Which crystal has a maximum zone-centre phonon frequency without LO shift of 641 cm⁻¹, within 20 cm⁻¹? There are 13 crystals that contain lutetium to choose from. We calculate the maximum zone-centre phonon frequency without LO shift for one at a time, with MACE-MPA-0 in MACE. Each candidate's bulk modulus is known from earlier calculations and is shown in the table.

```
candidate  structure  bulk modulus (GPa)
Lu2ScAlO6     P4/mmm              182.58
LuHf2NbO8       Cmm2              188.92
LuTiTeO6        P312              148.79
LaLu2YO6       P-3m1              139.00
LaLu3Y2O9         Cm              141.31
LuTiSO6         P312              154.69
LuHg       CsCl type               71.01
LuYAl2O6        Imm2              178.78
LuMgNO        P4/mmm              181.79
Lu3MgO         Pm-3m               80.78
Lu2CoRuC2       Pmmm              149.71
Lu2CoRhC2       Pmmm              141.98
LuScGa2O6      P-3m1              167.56
```

To choose, we look at earlier results for crystals that contain lutetium. There, a higher maximum zone-centre phonon frequency without LO shift mostly goes with a higher bulk modulus. Start with LuHf2NbO8. Its maximum zone-centre phonon frequency without LO shift is 759 cm⁻¹. We are too high. A crystal with a lower bulk modulus should help. LuScGa2O6 has 167.56 GPa and gives 651 cm⁻¹. This matches the target of 641 cm⁻¹, so this crystal is the answer.